To find which of 13 crystals that contain chlorine has a band gap of 1.189 eV within 0.080 eV, I calculated the band gap for one candidate at a time with rev-vdW-DF2 in CP2K 2026.2. The crystal structures were relaxed beforehand with PBE+D3(BJ), not with the method used for these values. The mean atomic mass is already known for every candidate, as listed below.

| candidate | mean atomic mass (u) |
|---|---|
| HfTiN2Cl2 (Pmm2) | 54.21 |
| TaSbP2Cl2 (P-6m2) | 72.59 |
| In2PCl (R3m) | 74.02 |
| AlPd3Bi2Cl2 (I-4m2) | 104.39 |
| Al2PBrCl2 (P2/m) | 39.29 |
| TaSbAs2Cl2 (P-6m2) | 87.24 |
| TaBi2SbCl2 (P-6m2) | 131.93 |
| Lu2PBrCl2 (P2/m) | 88.62 |
| ZrHfN2Cl2 (C2/m) | 61.44 |
| Sc2PBrCl2 (P2/m) | 45.28 |
| AgBiPCl (Pmn2_1) | 95.82 |
| Hf2PS2Cl (Pm) | 81.25 |
| ZrPtP2Cl2 (Pm) | 69.86 |

Among crystals that contain chlorine, a higher mean atomic mass has mostly gone together with a smaller band gap in earlier results, and we can use that to pick candidates. I started with AgBiPCl, which gives 0.656 eV. That is too low, so the next candidate should have a lower mean atomic mass: In2PCl, with 74.02 u. It gives 1.150 eV. So this crystal is the one, found after two runs.